Starting from 8 crystals of space group C2 that contain oxygen, candidates were calculated one by one with r2SCAN in the unnamed code to find one with a density of 4.2 g/cm³, within 0.1 g/cm³. The mean atomic mass of every candidate was already known and is listed below.

| candidate | mean atomic mass (u) |
|---|---|
| YAlSi2O7 | 25.8 |
| ScInSi2O7 | 29.8 |
| Li4ZrCO6 | 18.9 |
| Li4TiCO6 | 15.3 |
| LuYTa2O8 | 62.8 |
| Li2TaNbO6 | 38.4 |
| CaFe2Si4O12 | 24.0 |
| Li4HfCO6 | 26.2 |

In earlier results for crystals of space group C2 that contain oxygen, those with a higher mean atomic mass mostly also had a higher density, and this trend guided the search.

First, Li4ZrCO6 was calculated, giving 2.9 g/cm³.

This was too low, so a crystal with a higher mean atomic mass came next: ScInSi2O7, with a mean atomic mass of 29.8 u. It gave 4.2 g/cm³.

This crystal satisfied the target within the tolerance, and no further candidates were checked.